Searching crystals of space group R3m for a target shear modulus

Among 12 crystals of space group R3m, we search for a shear modulus of 40.9 GPa, with a tolerance of 3.0 GPa. The shear modulus is calculated for one candidate after another, with PET-OMat-S in UPET. Below is the volume per atom of each candidate. These numbers are from earlier calculations.

| candidate | volume per atom (Å³) |
|---|---|
| V2CoNiSi2 | 13.40 |
| CoNiPdIrSi8 | 14.43 |
| Ti3TaCo8 | 12.32 |
| Co2Cu2Pt | 12.51 |
| Si2Ge2Sn | 24.72 |
| Ti2AlNi2P | 14.69 |
| Hf2TaNbC2N2 | 11.60 |
| Al3In2SbAs4 | 27.18 |
| Ti2Ni2SiGe | 14.79 |
| MgCd3HgS5 | 25.69 |
| In4AuSb5 | 35.04 |
| Li4ZnIn2Co | 15.95 |

Earlier results for crystals of space group R3m show a trend. Those with a larger volume per atom mostly have a lower shear modulus. I used this to choose the next candidate.

The first candidate is Ti2AlNi2P. Its shear modulus comes out as 78.1 GPa. This is too high. So we pick a crystal with a larger volume per atom: Si2Ge2Sn, with 24.72 Å³. It gives 40.2 GPa. This result is within the tolerance, so the search is over. This is the crystal we wanted.